### Locating a target elastic constant C44 within a set of crystals of space group Im-3m

Among 13 crystals of space group Im-3m, we searched for one with an elastic constant C44 of 80.04 GPa, within 5.00 GPa, calculating one candidate at a time with MACE at the MACE-MPA-0 level. Earlier calculations provide the mean nearest-neighbour distance for every candidate, as summarized below.

| candidate | mean nearest-neighbour distance (Å) |
|---|---|
| V7Rh | 2.595 |
| Fe5Pt3 | 2.617 |
| Cs4GePb3Br12 | 3.174 |
| Mn3AlCo4 | 2.483 |
| Nb7W | 2.855 |
| Mn3AlPt4 | 2.687 |
| NiRu7 | 2.630 |
| NbMo7 | 2.750 |
| Ti3AlRh4 | 2.665 |
| NbIn7 | 3.163 |
| Mn3FeNi12 | 2.510 |
| Ta3Mo5 | 2.782 |
| Ti3AlCo4 | 2.547 |

In earlier results for crystals of space group Im-3m, crystals with a larger mean nearest-neighbour distance mostly had a lower elastic constant C44, which guides the selection here. Calculated first, Mn3AlCo4 has an elastic constant C44 of 144.73 GPa. As the result is too high, NbMo7 was taken next because of its larger mean nearest-neighbour distance, 2.750 Å, and it gives 80.03 GPa. The search therefore ends with this crystal, which is the one that was sought.